For ZrCdBr2O2 (P4mm), where does the band gap hit 1.301 eV, to within 0.007 eV, as we vary the pressure? We find out with PBE+D3(BJ) in the unnamed plane-wave code. Keep in mind, though, that runs are possible at 0, 1, 2 and 4 GPa and nowhere in between.

Beginning at 0 GPa, the result is 1.439 eV. The first run lay at the limit of the available settings, and its value is too high. Of the settings left, 2 GPa is taken next. The result is 1.351 eV. A straight line through the last two runs reaches the target at about 3.1 GPa. The nearest setting we can use is 4 GPa, and it gives 1.301 eV. That meets the target. At 4 GPa we have 1.301 eV, and it took three runs to get there.